Among 13 crystals that contain molybdenum, one with a density of states near the Fermi level of 0.42 states/eV per atom, within 0.03 states/eV per atom, is sought. Calculations with PW91 in Quantum ESPRESSO 7.5 are run one candidate at a time. The structures used here were relaxed with PBEsol before these calculations were made. All candidates have a known mean atomic mass. The table gives these values.

| candidate | structure | mean atomic mass (u) |
|---|---|---|
| WMoN2 | P3m1 | 77 |
| MoN | zinc blende | 55 |
| CuPtMo6 | Pm-3 | 104 |
| HfNb2MoN4 | P2/m | 65 |
| MoN | wurtzite | 55 |
| TiMoN | I4_1md | 53 |
| MoN | P6_3/mmc | 55 |
| MoSi4C5 | P3m1 | 27 |
| PtIrMo6 | Pm-3 | 120 |
| Hf2Ti2MoN5 | I4mm | 62 |
| TiNb2MoN4 | P2/m | 48 |
| WMoO5 | I4mm | 51 |
| RuMo | WC type | 99 |

Among crystals that contain molybdenum, a higher mean atomic mass mostly goes with a higher density of states near the Fermi level. This follows from earlier results and guides the search.

First, MoN (wurtzite) is calculated. The result is 0.64 states/eV per atom. Since the value is too high, we move to a lower mean atomic mass. The candidate is TiNb2MoN4 (48 u), which gives 0.28 states/eV per atom. By a linear estimate, the target needs a mean atomic mass of about 51 u. Among the remaining crystals, WMoO5 is closest at 51 u. Its result is 0.40 states/eV per atom. This crystal is the one we looked for. The search ends here.